The search covers 10 crystals that contain gallium and looks for a band gap of 4.419 eV ± 0.200 eV. Each candidate gets its own rSCAN calculation in VASP. A prior relaxation with PBEsol supplies the structures used here.

Already known for each candidate is the mean atomic mass, listed here:

| candidate | structure | mean atomic mass (u) |
|---|---|---|
| GaAgSe2 | I-42d | 83.9 |
| ScGa3O6 | R3 | 35.0 |
| Al2Ga2PN3 | Pm | 33.3 |
| Li2Ga4CuAgS8 | Amm2 | 45.0 |
| La2ScGaO6 | Fm-3m | 48.8 |
| Mg2Sc2AlGaO8 | Pm | 25.9 |
| Ga3Tl5 | C2/m | 153.9 |
| ZnGa4CdO8 | F-43m | 41.8 |
| AlGa4As3P2 | R3m | 59.3 |
| Ga5InSb3As3 | Cm | 87.8 |

Earlier results on crystals that contain gallium guide the selection. Where the mean atomic mass is higher, the band gap is mostly smaller.

The first calculation treats AlGa4As3P2 and yields 1.337 eV. The result falls short of the target. We move to a lower mean atomic mass and pick Mg2Sc2AlGaO8 (25.9 u), which gives 4.327 eV. This crystal meets the target of 4.419 eV. The search ends after two runs.